The aim was to find which of 11 crystals that contain indium has a volume per atom of 21.19 Å³, within 0.80 Å³. Candidates were calculated one after another using PET-MAD-S 1.6 in UPET.

For all candidates, the mean atomic mass is known in advance, as listed below.

| candidate | mean atomic mass (u) |
|---|---|
| Al2GaInSb4 (Cm) | 90.7 |
| AlGaIn2As2P2 (Pmm2) | 67.3 |
| Al3InSb2AsP (Pmm2) | 68.1 |
| Ga3InSb4 (P-4m2) | 101.4 |
| Sc2Al3InN6 (Amm2) | 30.8 |
| In4Br3Cl (Cmmm) | 91.8 |
| AlIn2Sb2As (Imm2) | 95.8 |
| In2PN (P-4m2) | 68.7 |
| In2BAsP2 (I-4m2) | 62.9 |
| Al3Ga2InN6 (P31m) | 34.9 |
| Al2InN3 (I4/mmm) | 35.1 |

For crystals that contain indium, earlier results indicate that the volume per atom is mostly larger where the mean atomic mass is higher. The choice of candidates follows this trend.

1. For the first candidate, AlGaIn2As2P2, the volume per atom came out as 24.20 Å³.
2. Since the value was above the target, we chose a crystal with a lower mean atomic mass. The choice was In2BAsP2, at 62.9 u, which gave 21.06 Å³.

It is therefore the crystal that was looked for. The search required two runs.